### Screening indium-doped crystals by substitution energy

We search 14 indium-doped crystals for a substitution energy of 5.621 eV, within 0.300 eV, calculating one candidate at a time with PBEsol in the unnamed plane-wave code.

We know the distance to the site's neighbours of every candidate from earlier calculations. The table shows them.

| candidate | crystal structure | defect | mean distance to neighbours (Å) |
|---|---|---|---|
| Si3GeSn2N8 | Pm | In-doped, cell of 28 atoms | 2.058 |
| Si3Ge3N8 | Pm | In-doped, cell of 28 atoms | 2.026 |
| La2Ti2O7 | Cmc2_1 | In-doped, cell of 44 atoms | 2.109 |
| Sc4Ge3 | I-43d | In-doped, cell of 28 atoms | 2.933 |
| Mg3Zn2O5 | I4/mmm | In-doped, cell of 50 atoms | 2.183 |
| Zn2Cd2SeS3 | R3m | In-doped, cell of 32 atoms | 2.537 |
| RhSn2 | I4/mcm | In-doped, cell of 24 atoms | 3.210 |
| Ga5As4P | Cm | In-doped, cell of 30 atoms | 2.589 |
| GeSe2 | I-42d | In-doped, cell of 48 atoms | 2.585 |
| Si7C | Pmm2 | In-doped, cell of 32 atoms | 2.539 |
| TiIrO4 | Cmmm | In-doped, cell of 24 atoms | 2.117 |
| BaPdSiGe2 | I4mm | In-doped, cell of 25 atoms | 2.719 |
| Pd5SnP | P4/mmm | In-doped, cell of 28 atoms | 2.832 |
| Ti4Bi2O11 | C2/m | In-doped, cell of 34 atoms | 2.142 |

Here the distance to the site's neighbours helps us. For indium-doped crystals, earlier results show that a larger distance to the site's neighbours mostly means a lower substitution energy, so we pick candidates accordingly.

We begin with In-doped Zn2Cd2SeS3 and get 1.002 eV. That is too low, so we pick a crystal with a smaller distance to the site's neighbours: In-doped Si3Ge3N8, at 2.026 Å, which gives 5.412 eV. Here we find it: this is the crystal we are after.